We screen 10 films that contain tungsten for a surface energy of 0.52 J/m², within 0.08 J/m², calculating one candidate after another with MACE-MPA-0 in MACE 0.3.16.

The table lists the mean nearest-neighbour distance of the candidates, taken from earlier calculations.

```
candidate,crystal structure,film,mean nearest-neighbour distance (Å)
TaWMo2(010),Cmm2,4.6 Å,2.663
W5Mo(010),Cmmm,20.2 Å,2.731
W4Mo3(001),I4/mmm,11.0 Å,2.713
Nb2W3Mo2(100),C2/m,9.9 Å,2.705
W2Mo(010),Cmmm,4.8 Å,2.664
WMoSi3Ge(110),P4mm,6.8 Å,2.562
TiWO5(100),Pmn2_1,7.6 Å,1.818
TaW2Mo3(010),Cmm2,6.7 Å,2.717
CoW(11-20),WC type,4.0 Å,2.460
ReW3(010),Immm,6.6 Å,2.700
```

For films that contain tungsten, earlier results show mean nearest-neighbour distances and surface energies rising together in most cases, and the choice of candidates follows this. ReW3(010) comes first and gives 2.98 J/m². This is too high, so a crystal with a smaller mean nearest-neighbour distance is next: TiWO5(100), at 1.818 Å. It gives 0.49 J/m². The result meets the target of 0.52 J/m² within tolerance, and the search ends with this crystal after two runs.